Search over biaxial strain in the (100) plane for a prescribed density in SiSn3O8 (Cmmm)

Target: a density of 5.96 g/cm³ (tolerance 0.01 g/cm³) for SiSn3O8 (Cmmm), adjusted through the biaxial strain in the (100) plane. Method: PBE+D3(BJ), CP2K. The computed settings are restricted to 0, +1, +2 and +3 %.

The search starts at 0 %, with a result of 6.26 g/cm³.

It is known that stretching a crystal usually lowers its density. As the value so far is too high, the next run used +1 % and yielded 6.15 g/cm³.

The last two results, connected by a straight line, meet the target at about +2.7 %. At +3 %, the closest available setting, the result is 5.96 g/cm³.

This value lies within the tolerance of the target, and the search stops here.